Change in volume per atom across point defects in crystals that contain tin: locating a match

One candidate at a time, PBE+D3(BJ) calculations in VASP 6.6.1 give the change in volume per atom of 13 point defects in crystals that contain tin until one reaches 0.912 %, within 0.200 %. For each candidate, earlier calculations have already given the distance to the site's neighbours:

<table>
<tr><th>candidate</th><th>crystal structure</th><th>defect</th><th>mean distance to neighbours (Å)</th></tr>
<tr><td>NbSnS4</td><td>P-3m1</td><td>Br-doped, cell of 24 atoms</td><td>2.794</td></tr>
<tr><td>HfTiSn2S8</td><td>P3m1</td><td>Ga-doped, cell of 36 atoms</td><td>2.468</td></tr>
<tr><td>TiPtSnSe6</td><td>P3m1</td><td>As-doped, cell of 36 atoms</td><td>2.667</td></tr>
<tr><td>SnS2</td><td>P6_3mc</td><td>Se-doped, cell of 24 atoms</td><td>2.689</td></tr>
<tr><td>Sn3SeS5</td><td>Cm</td><td>20% As</td><td>2.761</td></tr>
<tr><td>ZrSnSe4</td><td>P2/m</td><td>In-doped, cell of 24 atoms</td><td>2.781</td></tr>
<tr><td>SnO</td><td>Pmn2_1</td><td>25% F, −0.5% biaxial strain in the (010) plane</td><td>2.422</td></tr>
<tr><td>ZrSn2Se5S</td><td>P3m1</td><td>In-doped, cell of 36 atoms</td><td>2.744</td></tr>
<tr><td>ReSnSeS3</td><td>P3m1</td><td>Al-doped, cell of 24 atoms</td><td>2.506</td></tr>
<tr><td>Sn2Se3S</td><td>P2/m</td><td>25% Sb</td><td>2.708</td></tr>
<tr><td>ZrSnS4</td><td>P2/m</td><td>Br-doped, cell of 24 atoms</td><td>2.859</td></tr>
<tr><td>Sn2Te2SeS</td><td>P3m1</td><td>Bi-doped, cell of 24 atoms</td><td>2.972</td></tr>
<tr><td>Ge2Sn</td><td>P3m1</td><td>P-doped, cell of 24 atoms</td><td>2.557</td></tr>
</table>

The choice rests on earlier results for point defects in crystals that contain tin. There, the change in volume per atom is mostly larger where the distance to the site's neighbours is larger.

Starting with Br-doped ZrSnS4 gives 2.708 %.

To bring the value down, the next candidate has a smaller distance to the site's neighbours: Sn2Se3S with 25% Sb (2.708 Å). It returns 0.935 %.

With this result, the crystal sought is identified.